# Screening of crystals that contain boron for a given minimum optical phonon frequency

Among 9 crystals that contain boron, a crystal with a minimum optical phonon frequency of 28.70 cm⁻¹, within 7.00 cm⁻¹, is sought. Candidates are calculated one after another with MACE-MPA-0, using MACE. Earlier calculations provide the bulk modulus for every candidate. These values are given in the following table.

\begin{tabular}{lr}
\hline
candidate & bulk modulus (GPa) \\
\hline
Fe2CuPtB4 (Pm) & 234 \\
Hf5B4C (R-3m) & 191 \\
Co2W2BP (Pmn2\_1) & 331 \\
AgGeBO4 (I-4) & 109 \\
GaInBSb3 (Cm) & 54 \\
B4PN3 (P-43m) & 222 \\
AlB2 (P6/mmm) & 246 \\
NbAlB4 (Pmmm) & 282 \\
FePdB2 (I-4m2) & 221 \\
\hline
\end{tabular}

Among crystals that contain boron, earlier results indicate that a higher bulk modulus mostly goes with a higher minimum optical phonon frequency. The search uses this as a guide. Beginning with Hf5B4C, the calculation yields a minimum optical phonon frequency of 71.21 cm⁻¹. Since the value exceeds the target, the next candidate should have a lower bulk modulus. The calculation for AgGeBO4, whose bulk modulus is 109 GPa, gives 76.38 cm⁻¹. The result for AgGeBO4 departs from the expected trend and lies further from the target. This indicates that the bulk modulus alone does not govern the outcome. The search proceeds nonetheless. To bring the result down, a candidate with a lower bulk modulus is needed. The next calculation is for GaInBSb3, with a bulk modulus of 54 GPa, and gives 30.99 cm⁻¹. The result matches the target of 28.70 cm⁻¹ within the tolerance, so this crystal is the one sought, found after three runs.